At what thickness of a film with (11-20) faces does the mean nearest-neighbour distance of CaSi2 (R-3m) come to 2.47 Å, within 0.01 Å? This is settled by calculations with VASP using r2SCAN. It should be kept in mind that the available settings are limited to 3.8, 5.7, 7.6 and 9.5 Å.

At 9.5 Å, the initial calculation yields 2.57 Å. A value that is too high at the very end of the range leaves only the settings on one side to be tried, and the search accordingly moved to 7.6 Å, where the result was 2.54 Å. The last step went in the right direction but not far enough, so the next run is made further on, at 3.8 Å, giving 2.47 Å. The result is therefore close enough to the target, and the search concluded after three runs.